This memo tracks a search through 11 crystals of space group Pmm2 for an effective electron mass of 0.63 mₑ, within 0.01 mₑ. Each candidate is run separately with PBE in SIESTA.

Earlier calculations give the following minimum direct gap for each candidate.

\begin{tabular}{lr}
\hline
candidate & minimum direct gap (eV) \\
\hline
ZrSnPb2O6 & 2.01 \\
Ba3HfTi2O9 & 2.55 \\
NaZn2TlF6 & 4.40 \\
Ba2ZrTiO6 & 2.71 \\
Zr3HfS8 & 0.89 \\
Ba2SrZr3O9 & 3.42 \\
CsScSO & 1.30 \\
MgCdSnO3 & 1.12 \\
BaZrHfPbO6 & 3.64 \\
BaZr2PbO6 & 3.45 \\
LaNbPb2O6 & 2.11 \\
\hline
\end{tabular}

For crystals of space group Pmm2, earlier results point to a trend: the minimum direct gap and the effective electron mass mostly rise together. So a larger minimum direct gap suggests a larger effective electron mass, and we pick accordingly.

The first candidate is Ba2SrZr3O9, and its effective electron mass comes out at 0.52 mₑ. Too low. Next is BaZrHfPbO6, whose minimum direct gap is larger at 3.64 eV, and it gives 0.59 mₑ. We fell short, so the next pick has a larger minimum direct gap. That is NaZn2TlF6, with 4.40 eV, giving 0.63 mₑ. That matches the target of 0.63 mₑ, and the search ends with this crystal.